At which strain along [11-20] under uniaxial stress does the minimum direct gap of In4Te2SeS (P3m1) reach 0.34 eV? We allow a tolerance of 0.01 eV and find the answer with r2SCAN+rVV10 calculations in VASP. These calculations did not relax the structures themselves. The structures had already been relaxed with PBE+D3(BJ). We cannot choose any setting we like here. The only ones we can run are -1, -0.5, 0, +0.5 and +1 %.

Our first calculation is at 0 %, and the result is 0.30 eV. We are too low so far. A single run does not show which way to go, so a second run at −0.5 % is needed. It gives 0.33 eV. This run, at −0.5 %, gives 0.33 eV and so meets the target. We are done after two runs.